Here we want to know what biaxial strain in the (001) plane brings the volume per atom of Zr2HfTiN4 (P2/m) to 11.40 Å³, within a tolerance of 0.03 Å³. Each step is a calculation with r2SCAN using VASP. In this tutorial, the only settings we can run are 0, +1.2, +2.4 and +3.6 %.

At 0 %, the first run comes out at 11.34 Å³. So far the value is too low. Since stretching a crystal usually gives it more volume, the next setting should lie on the side this points to, so we try +2.4 %. It gives 11.66 Å³. Now the target is bracketed by the runs at 0 % and +2.4 %. We choose +1.2 %, which lies in between, and get 11.49 Å³. Neighbouring settings 0 % and +1.2 % bracket the target of 11.40 Å³, yet neither comes within the tolerance, so no setting works here. Of the two, 0 % comes closest, giving 11.34 Å³. Drawing a straight line between the two results, we would reach the target at about +0.5 %.